Search among crystals of space group Fdd2 for a crystal with a prescribed minimum direct gap

Among 14 crystals of space group Fdd2, one with a minimum direct gap of 0.75 eV, within 0.10 eV, was sought. The minimum direct gap was calculated for one candidate at a time with VASP at the PBEsol level. Values of mean nearest-neighbour distance from earlier calculations are collected below for all candidates.

```
candidate,mean nearest-neighbour distance (Å)
Ta2Te2Se9,2.508
Sb2Se5,2.467
Ca3P4,2.501
Ta2Te2O9,1.893
Sr3As4,2.763
As2O3,1.799
NaLiH4N2,1.336
Bi2O3,2.203
Sr3P4,2.573
As2Se5,2.374
Mn3O4,1.909
P2S5,1.998
Nb2Te2O9,1.874
Ag2O3,1.978
```

The selection is guided by earlier results for crystals of space group Fdd2, in which a larger mean nearest-neighbour distance mostly went with a smaller minimum direct gap. The search was started with Ca3P4. Its minimum direct gap was found to be 0.96 eV. Since the last result was too high, a candidate with a larger mean nearest-neighbour distance was taken. For Sr3P4 (2.573 Å), 1.00 eV was obtained. The result for Sr3P4 moved away from the target, contrary to the rule of thumb. The mean nearest-neighbour distance is therefore not the only factor, and the search was continued. Since the last result was too high, a candidate with a larger mean nearest-neighbour distance was taken. For Sr3As4 (2.763 Å), 0.75 eV was obtained. The target of 0.75 eV is thus met within the tolerance, and the search is concluded after three runs.